For Ti2Ta2NbCo5 (P4/mmm), we want the biaxial strain in the (110) plane at which its density equals 10.708 g/cm³ within 0.020 g/cm³. Runs with PBEsol in GPAW 26.7.0 settle this. Calculations were possible only at -3, -1.5, 0, +1.5 and +3 %.

At 0 %, the first calculation gives 10.605 g/cm³.

The value so far is too low. Since stretching a crystal usually lowers its density, the next setting should lie on the side that corrects this, so we try −1.5 %, which gives 10.696 g/cm³. Since the result now agrees with the target within the tolerance, no further runs are needed.